This part of the work searches over strain along [111] under uniaxial stress for Na2Te (antifluorite) until its minimum optical phonon frequency matches 130.55 cm⁻¹ to within 0.60 cm⁻¹, using PBE calculations in Quantum ESPRESSO 7.5. Only 0, +0.8, +1.6 and +2.4 % are open to us as settings for the runs.

At +0.8 %, the starting point, the result is 126.58 cm⁻¹.

That is too low, and one run doesn't tell us which way to go, so we tried 0 % next. It gives 130.23 cm⁻¹. With that inside the tolerance, we can stop. The search used two runs altogether.